Which biaxial strain in the (0001) plane gives AlInP2 (P3m1) the volume per atom we want?

I want the volume per atom of AlInP2 (P3m1) to come to 21.2 Å³, within 0.1 Å³, and I search for the biaxial strain in the (0001) plane that achieves this with PBEsol calculations in Quantum ESPRESSO 7.5. I can only run the calculations at -4.5, -3, -1.5 and 0 %, so the answer must be picked from these settings.

I start at 0 % and get 22.8 Å³.

The current result is too high. I use the fact that stretching a crystal usually gives it more volume to choose the side, and run −3 %. The result is 21.8 Å³.

By a straight line through the two most recent points, the target lies at about −4.8 %. At −4.5 %, the closest setting I can use, I get 21.3 Å³.

That is within the tolerance, which ends the search.